# Finding the biaxial strain in the (100) plane at which MgZn7O8 (Cm) reaches a given mean nearest-neighbour distance

The problem is to find the biaxial strain in the (100) plane at which the mean nearest-neighbour distance of MgZn7O8 (Cm) reaches 1.975 Å, within 0.001 Å. Calculations with r2SCAN in VASP 6.6.1 are used to answer it. The search is restricted to the settings at which runs can be performed, namely -1.6, -0.8, 0, +0.8 and +1.6 %.

Starting at -0.8 %, we obtain 1.966 Å. Because stretching a crystal usually moves its atoms apart, a result that is too low tells us on which side of the current setting to look. The next run uses +0.8 % and yields 1.975 Å. This lies within the tolerance of the target, and the search ends here after two runs.